At which strain along [11-20] under uniaxial stress does the minimum direct gap of WS2 (P6_3/mmc) come to 1.97 eV, to within 0.01 eV? Calculations with LDA in SIESTA are used to find out. Settings other than -1, 0, +1 and +2 % cannot be run.

The search starts at 0 %, with a result of 1.92 eV. The value lies below the target. To fix the direction, a further run at +2 % is made. It gives 1.80 eV. A straight line through the last two runs reaches the target at about -0.8 %. The nearest available setting is -1 %, which gives 1.97 eV. This is within the tolerance, and the search ends.